## A target maximum zone-centre phonon frequency without LO shift among crystals that contain hafnium

The search here runs through 9 crystals that contain hafnium, looking for a maximum zone-centre phonon frequency without LO shift of 219.27 cm⁻¹ within 20.00 cm⁻¹. Each candidate is calculated in turn with r2SCAN, using the unnamed code. Each candidate comes with a known mean atomic mass, shown in the following table.

```
candidate          mean atomic mass (u)
HfTiO4 (P2_1/c)                    48.4
Hf2TiC3 (P-3m1)                    73.5
HfAlW (P-6m2)                     129.8
HfTiGe2O8 (Immm)                   41.6
Hf2SnC (P6_3/mmc)                 121.9
LiHf2 (I4/mmm)                    121.3
Hf2GeSn (R3m)                     137.1
HfTi2C3 (I4/mmm)                   51.7
HfMoO5 (C2/m)                      50.6
```

A useful pattern holds for crystals that contain hafnium in earlier results: a higher mean atomic mass mostly comes with a lower maximum zone-centre phonon frequency without LO shift.

1. A calculation for HfTi2C3 opens the search and yields 685.76 cm⁻¹.
2. Since the value is above the target, LiHf2 follows, its mean atomic mass of 121.3 u being higher. It returns 379.34 cm⁻¹.
3. Too high, then. Next is Hf2GeSn, whose mean atomic mass of 137.1 u is higher, and it yields 215.63 cm⁻¹.

That matches the target of 219.27 cm⁻¹, so this crystal is the one sought.